We look for a crystal among 14 crystals of space group P4/mmm that contain tin with a density of states near the Fermi level of 0.507 states/eV per atom. A deviation of up to 0.020 states/eV per atom is accepted. Each candidate is calculated separately with VASP 6.6.1 at the LAK level. The geometries come from an earlier relaxation with PBE.

Each candidate comes with a known mean atomic mass, shown here.

```
candidate   mean atomic mass (u)
TaFeSn2O6                  57.02
NdSn2Pb                   147.22
CuSnPF                     58.06
CaCdSn2                    97.48
CaMgSn2                    75.45
NbSnPb2O6                  72.20
CaZnSn2                    85.72
Rb2Sn2O5                   54.26
TaSnPb2O6                  81.01
Ni4AgAuSn2                 97.13
Ba2TaSnO6                  67.03
Zn3SnS4                    55.39
LaSn2Pb                   145.88
CaHgSn2                   119.52
```

Among crystals of space group P4/mmm that contain tin, a higher mean atomic mass mostly goes with a higher density of states near the Fermi level. This comes from earlier results. It helps us pick the next candidate.

1. First up is CaZnSn2, with a density of states near the Fermi level of 0.445 states/eV per atom.
2. Below target. The next choice is Ni4AgAuSn2, with a higher mean atomic mass of 97.13 u. Its result is 0.507 states/eV per atom.

This crystal meets the target of 0.507 states/eV per atom within the tolerance. We stop here, after two runs.